The biaxial strain in the (001) plane required for a given volume per atom of ZrTiO4 (I-4m2)

The volume per atom of ZrTiO4 (I-4m2) depends on the biaxial strain in the (001) plane. The setting at which it reaches 13.267 Å³, within 0.020 Å³, is located here by calculations with PBE in VASP 6.6.1. It should be understood that results can be obtained solely at 0, +1.5, +3 and +4.5 %.

At 0 %, the starting point, the result is 13.137 Å³. The value obtained so far is too low. Since stretching a crystal usually gives it more volume, the next run is made at +3 %, which gives 13.444 Å³. On a linear estimate from the preceding two runs, the target should be met near +1.3 %. The next run is at +1.5 %, the nearest setting available, and gives 13.280 Å³. This result agrees with the target of 13.267 Å³ within the tolerance, and the search ends after three runs.